My aim was to find the thickness of a film with (0001) faces for which the mean nearest-neighbour distance of Na3Bi (P6_3/mmc) comes to 3.1947 Å with an accuracy of 0.0006 Å. I did this with MACE-MPA-0 in MACE. Runs were possible only at 4.8, 9.6, 14.4 and 19.2 Å, so I had to choose from these values.

My first run, at 19.2 Å, gave 3.1963 Å. The starting setting was already at the limit of the range, and the value was too high, so only one direction was left to search. The run with 14.4 Å gave 3.1947 Å. Since this lies within the tolerance, I took it as the final result and stopped.